Here the question is which of 12 crystals that contain zinc gives a minimum direct gap of 0.49 eV. A deviation of 0.10 eV is allowed. The minimum direct gap is calculated candidate by candidate, using PBE in GPAW. The geometries were not relaxed in this step. They had been relaxed with PBEsol before. For each candidate, the mean atomic mass is known in advance. It is shown below.

| candidate | structure | mean atomic mass (u) |
|---|---|---|
| ZnCdSnO4 | Pmc2_1 | 51 |
| Zn6Te3SeS2 | P31m | 77 |
| ZnSiO3 | C2/m | 28 |
| Mg3ZnSeS3 | Pmm2 | 39 |
| ZnSiS3 | Cc | 38 |
| Zn2CdHgS4 | P3m1 | 72 |
| MgZn2CdO4 | P3m1 | 41 |
| Mg2ZnO3 | C2/m | 27 |
| Zn3Cd3Te5S | Cm | 100 |
| Mg2Zn3CdO6 | R3 | 38 |
| ZnBe3SO3 | Pm | 22 |
| ZnS | NiAs type | 49 |

Earlier results cover crystals that contain zinc. In them, the minimum direct gap is mostly smaller where the mean atomic mass is higher. This helps decide which candidate to try.

The search begins with ZnS. The minimum direct gap is 1.85 eV. Too high. The next candidate needs a higher mean atomic mass. That is Zn6Te3SeS2, at 77 u. Its result is 0.42 eV. This crystal meets the target of 0.49 eV. The search is complete.